Here the task is to pick, out of 14 crystals of space group C2/m, one whose density is 8.7 g/cm³, within 0.2 g/cm³. Each candidate is run separately with SevenNet-l3i5 in SevenNet. Each candidate's mean atomic mass is already available and listed here.

```
candidate   mean atomic mass (u)
LaScAu2O4                  80.23
Sc5Al2N7                   26.91
PdPtTe4                   135.32
Al3Ag                      47.20
Ti3Bi4O12                  61.66
Sc4AlGaN6                  30.05
NiCu5                      62.74
ScInN2                     46.95
Zn2CdSnO4                  53.23
Sc2Ge2O7                   31.56
YCN                        38.31
Sr4NbAsO8                  46.16
Na2LiRh3O6                 38.14
ZrNb2N3                    53.18
```

For crystals of space group C2/m, earlier results suggest that a higher mean atomic mass usually comes with a higher density, so the choice follows that trend.

The first candidate is LaScAu2O4, and its density comes out as 7.9 g/cm³. Too low. Moving to a higher mean atomic mass, the next candidate is PdPtTe4 at 135.32 u, giving 8.7 g/cm³. This crystal matches 8.7 g/cm³ within tolerance, which ends the search.